For SrGaSiH (P3m1), the biaxial strain in the (0001) plane is varied until the band gap comes within 0.010 eV of 0.612 eV, with each setting calculated in GPAW at the HSE06@PBE level. Prior to these calculations, all structures were relaxed with PBEsol. The available settings are limited to 0, +1.2, +2.4 and +3.6 %, and no runs are possible at other values.

The search is started at +1.2 %, where 0.789 eV is found.

With the value too high and the direction unknown, the next run is placed at +3.6 %, where 0.615 eV is found. This is within the tolerance around the target of 0.612 eV, and the search is ended after two runs.